**Matching a required mean nearest-neighbour distance within a set of crystals of three elements**

The task is to find which of 8 crystals of three elements has a mean nearest-neighbour distance of 2.3512 Å, within 0.0100 Å. The mean nearest-neighbour distance is calculated for one candidate at a time with SevenNet-l3i5 in SevenNet. The mean atomic mass of each candidate is already known and is listed below.

```
candidate	structure	mean atomic mass (u)
InSbF6	R-3	44
FeBiCl	Pmn2_1	100
NbBiO4	P-4m2	61
Mg5Zn2O7	I4/mmm	26
NaBiO2	R-3m	66
Nb2AsC	P6_3/mmc	68
BC2O	Pmm2	13
PtIrSi2	P2_1/m	111
```

Earlier results for crystals of three elements show that those with a higher mean atomic mass mostly have a larger mean nearest-neighbour distance. The search uses this to choose the next candidate.

First calculated is BC2O. Its mean nearest-neighbour distance comes out as 1.3645 Å. With the value too low, FeBiCl follows, with a higher mean atomic mass of 100 u. It yields 2.4259 Å. Too high. The next candidate, Nb2AsC, has a lower mean atomic mass of 68 u and gives 2.3536 Å. This crystal meets the target of 2.3512 Å, found after three runs.